Calculations with PBE in CP2K 2026.2 were used to determine the biaxial strain in the (0001) plane at which Si3GeSn (R3m) attains a density of 3.87 g/cm³, within 0.01 g/cm³. Only the settings -1, 0, +1 and +2 % are accessible in the present set of runs.

The first run, at +2 %, gives 3.68 g/cm³. At this stage the result was too low. It is known that stretching a crystal usually lowers its density, so 0 % was chosen next, giving 3.80 g/cm³.

From a straight line through the two most recent points, the target lies at roughly −1.2 %. At −1 %, the closest setting available, we obtain 3.86 g/cm³. This lies within the tolerance, and the search for 3.87 g/cm³ ended after three runs.

Below, each run discussed in this section is listed in the sequence in which it was made.

```
strain (%)  density (g/cm³)
2                      3.68
0                      3.80
−1                     3.86
```